Calculations with HSE06 in VASP, done one candidate at a time, are used to find which of 13 crystals of space group Pm that contain arsenic has a band gap of 0.544 eV within 0.070 eV. The geometries used here come from an earlier relaxation with r2SCAN.

Each candidate's mean atomic mass, known beforehand, is given in the following table.

```
candidate,mean atomic mass (u)
TaNbAs2,106
Al3Ga2In5Sb6As4,91
Al3GaInAs5,64
AlGa4In3As8,78
Al2GaIn2Sb3As2,87
Al2Ga2Sb3As,79
TaNbAsP,95
In3AgSbAsSe2,101
AlBSbAs,59
Cs2AsPH4O8,31
Al3GaSb3As,74
Al7Ga2InSb6As4,74
Sb2As2Te3Se3,101
```

Earlier results for crystals of space group Pm that contain arsenic show that those with a higher mean atomic mass mostly have a smaller band gap. This guides the choice among the candidates.

1. The search opens with Al7Ga2InSb6As4, whose band gap comes out as 1.073 eV.
2. With the result too high, Al2Ga2Sb3As is chosen for its higher mean atomic mass of 79 u. It returns 0.858 eV.
3. Joining the two latest results by a straight line points to a mean atomic mass of roughly 86 u. Al2GaIn2Sb3As2, with 87 u, is nearest among those left and yields 0.584 eV.

This crystal matches the target of 0.544 eV and is the one that was looked for. The search ends after three runs.